Maximum zone-centre phonon frequency without LO shift among crystals of space group P2

The question was which of 11 crystals of space group P2 had a maximum zone-centre phonon frequency without LO shift of 375.5 cm⁻¹, within 20.0 cm⁻¹. The maximum zone-centre phonon frequency without LO shift was calculated for one candidate at a time with PET-MAD-S 1.6 in UPET 0.3.1. The following table lists the volume per atom of every candidate, as obtained in earlier calculations.

| candidate | volume per atom (Å³) |
|---|---|
| TaNbAl4 | 16.54 |
| AlAuMo2O8 | 11.17 |
| TiNbAl4 | 16.52 |
| TaNbSi4 | 14.36 |
| TiTaVSi6 | 13.51 |
| ZrWGe4 | 16.41 |
| ZnCdW2O8 | 11.75 |
| NaAlMo2O8 | 10.85 |
| NbAl4Mo | 15.91 |
| TiTaMoSi6 | 13.73 |
| TaNbMoSi6 | 13.96 |

The search was guided by a trend seen earlier for crystals of space group P2: where the volume per atom was larger, the maximum zone-centre phonon frequency without LO shift was mostly lower.

For the first candidate, ZrWGe4, the result was 262.2 cm⁻¹.

A candidate with a smaller volume per atom was needed because the result was too low. NbAl4Mo, with 15.91 Å³, gave 374.9 cm⁻¹.

This crystal matched the target of 375.5 cm⁻¹, and the search was ended after two runs.